## Which of the crystals that contain antimony comes closest to the wanted lattice thermal conductivity at 300 K

Candidates from a set of 13 crystals that contain antimony are calculated in turn, with PET-OMat-S in UPET 0.3.1, until one has a lattice thermal conductivity at 300 K within 0.7 W/(m K) of 19.2 W/(m K).

Values of the transverse speed of sound from earlier calculations are given below for all candidates.

| candidate | structure | transverse speed of sound (km/s) |
|---|---|---|
| Ga7InSb8 | F-43m | 2.235 |
| AlGa2SbAs2 | I-4m2 | 2.681 |
| Ga6Sb5P | Pmm2 | 2.414 |
| GaB2SbAs2 | I-4m2 | 3.378 |
| Al6Sb5P | Pmm2 | 2.775 |
| Al5SbAs3P | R3m | 3.253 |
| AlGa2InSb4 | Amm2 | 2.193 |
| Ga7Sb2As2P3 | R3m | 2.741 |
| InAlSb2 | P-4m2 | 2.154 |
| InSb | zinc blende | 1.744 |
| Mg3Sb2 | P-3m1 | 1.913 |
| Ga3In5Sb8 | I-4m2 | 1.917 |
| Ga5In3Sb8 | I-4m2 | 2.045 |

Earlier results for crystals that contain antimony show that those with a higher transverse speed of sound mostly have a higher lattice thermal conductivity at 300 K. This guides the choice. Starting with InSb, the result is 10.9 W/(m K). The result falls short of the target. The next candidate should have a higher transverse speed of sound, and InAlSb2, at 2.154 km/s, is chosen. It yields 13.5 W/(m K). A value below the target calls for a higher transverse speed of sound. The choice is Ga6Sb5P, whose transverse speed of sound is 2.414 km/s, and its result is 11.7 W/(m K). The value for Ga6Sb5P went against the rule of thumb, away from the target. This shows that the transverse speed of sound does not account for everything. The search carries on. A value below the target calls for a higher transverse speed of sound. The choice is Ga7Sb2As2P3, whose transverse speed of sound is 2.741 km/s, and its result is 11.4 W/(m K). The rule of thumb fails for Ga7Sb2As2P3, whose result moved away from the target. The transverse speed of sound is therefore only a partial guide, and the search continues. To raise the value, a candidate with a higher transverse speed of sound is taken: Al5SbAs3P, at 3.253 km/s. The result is 25.6 W/(m K). A value above the target calls for a lower transverse speed of sound. The choice is Al6Sb5P, whose transverse speed of sound is 2.775 km/s, and its result is 19.3 W/(m K). The target was 19.2 W/(m K). This crystal meets it within the tolerance, so the search stops here.